Among 12 crystals that contain boron, the workflow seeks one with a formation energy within 0.0400 eV/atom of -0.3254 eV/atom, calculating the formation energy with PBE+D3(BJ) in VASP 6.6.1 for one candidate at a time.

The following mean nearest-neighbour distances come from earlier calculations on the candidates.

```
candidate   structure  mean nearest-neighbour distance (Å)
B7SbP8           Pmm2                                1.887
AlB7N8           Amm2                                1.464
AlB3P4           C2/m                                1.913
B2SbN3          P-6m2                                1.721
InB3N4          P-6m2                                1.700
Al3B3As4P2       Amm2                                2.069
InB7P8          P-6m2                                1.898
Al2B4As3N3       P3m1                                1.926
B7SbN8           Pmm2                                1.509
GaB3PN3            Cm                                1.552
AlB7Sb2N6          Pm                                1.625
B2SbN            Cmm2                                1.632
```

In earlier results on crystals that contain boron, mean nearest-neighbour distances and formation energies mostly rise together, a larger mean nearest-neighbour distance going with a higher formation energy. The search relies on this. The first candidate is AlB7N8, with a formation energy of -1.1055 eV/atom. Since the value is too low, the next candidate is B2SbN3, whose mean nearest-neighbour distance is larger (1.721 Å). Result: 0.0329 eV/atom. From a straight line through the last two runs, the target lies near a mean nearest-neighbour distance of 1.640 Å. B2SbN (1.632 Å) is nearest among the rest and gives 0.6393 eV/atom. For B2SbN, the result moved the wrong way despite its mean nearest-neighbour distance, so the rule of thumb is not exact. The search goes on. To lower the result, B7SbN8 is tried, with a smaller mean nearest-neighbour distance of 1.509 Å. It gives -0.3185 eV/atom. This is the crystal being looked for. The search ends after four runs.